Searching among crystals of four elements for a target minimum direct gap

Here we search 8 crystals of four elements for a minimum direct gap of 0.5 eV within 0.1 eV. We run r2SCAN+rVV10 calculations in the unnamed plane-wave code, one candidate after the other. From earlier calculations we already know the mean nearest-neighbour distance of every candidate. These values are collected in the following table.

| candidate | structure | mean nearest-neighbour distance (Å) |
|---|---|---|
| Cd5TeSe3S | Imm2 | 2.635 |
| LiBiTeO6 | Imma | 2.004 |
| Ba2TiPbO6 | Amm2 | 2.128 |
| TiSnSeS3 | P3m1 | 2.517 |
| ZnSnAsP | Cc | 2.426 |
| ZrTiCo2P2 | P-4m2 | 2.386 |
| PtSnSe2S2 | C2/m | 2.477 |
| KHf2BiO6 | I-42m | 2.177 |

We can use what is known about crystals of four elements. In earlier results, those with a larger mean nearest-neighbour distance mostly had a smaller minimum direct gap, and we choose the next candidate accordingly.

1. We start with ZnSnAsP. Its minimum direct gap is 0.8 eV.
2. The result is above the target, so the next candidate should have a larger mean nearest-neighbour distance. We take TiSnSeS3, whose mean nearest-neighbour distance is 2.517 Å, and get 0.4 eV.

This crystal is the one we were looking for, since its result lies within the tolerance of the target.